This section follows a search for the biaxial strain in its plane at which the band gap of GaIn5Te4Se2 (single layer) equals 1.435 eV within 0.030 eV, using PBE in VASP 6.6.1. These calculations start from structures relaxed with PBEsol, not with the method used for the properties themselves. It is worth keeping in mind that the runs are limited to a fixed set of settings, namely 0, +1, +2 and +3 %.

The search begins at 0 %, where the value is 1.622 eV. Since the first run, made at the end of the range, gave a value that was too high, every setting that could lower it lies on the same side. We take +2 % next and find 1.286 eV. A straight line through the last two runs reaches the target at about +1.1 %. The nearest setting available is +1 %, which gives 1.453 eV. The result therefore meets the target of 1.435 eV within the tolerance, and we end the search.